At which biaxial strain in the (010) plane does the volume per atom of Sc4InN5 (Immm) come to 12.10 Å³, within 0.03 Å³? Calculations with PBE in VASP 6.6.1 are used to answer this. The available settings were limited to -1.6, -0.8, 0, +0.8 and +1.6 %.

The first run, at 0 %, gives 11.84 Å³.
With the value too low, the choice of the next setting follows from the fact that stretching a crystal usually gives it more volume. It is +0.8 %, with a result of 11.97 Å³.
Linear estimation from the last two runs gives about +1.60 %. At +1.6 %, the closest setting available, the result is 12.10 Å³.
This is within the tolerance, and the search ends after three runs.